Finding a suitable effective hole mass among crystals of space group I-4

The aim is to find, among 9 crystals of space group I-4, a crystal with an effective hole mass of 0.130 mₑ, allowing 0.030 mₑ. Calculations with r2SCAN in the unnamed plane-wave code are done for one candidate after another. Earlier calculations provide the band gap for all of the candidates, summarised in the table that follows.

\begin{tabular}{lr}
\hline
candidate & band gap (eV) \\
\hline
ZrHfSiGeO8 & 4.75 \\
GaAg2BS4 & 2.11 \\
AlGaCuAgTe4 & 0.45 \\
Zn2GePbP4 & 0.64 \\
NaGa2AgTe4 & 1.19 \\
BeCdSi2As4 & 1.44 \\
MgGaInTe4 & 1.80 \\
CuAu2PS4 & 0.57 \\
GaAg2BTe4 & 1.12 \\
\hline
\end{tabular}

The choice of candidates is guided by earlier results for crystals of space group I-4, in which a larger band gap usually came with a larger effective hole mass.

The search starts with BeCdSi2As4, whose effective hole mass is found to be 0.224 mₑ. Being above the target, this result leads us to NaGa2AgTe4, which has a smaller band gap of 1.19 eV. The calculation returns 0.305 mₑ. Against the guiding tendency, NaGa2AgTe4 ends up further from the target, a reminder that the band gap is not all that counts. We carry on. As the value is too high, the next candidate should have a smaller band gap. For Zn2GePbP4, with 0.64 eV, the calculation gives 0.144 mₑ. Since this result falls within the tolerance, this is the crystal that was sought, found after three runs.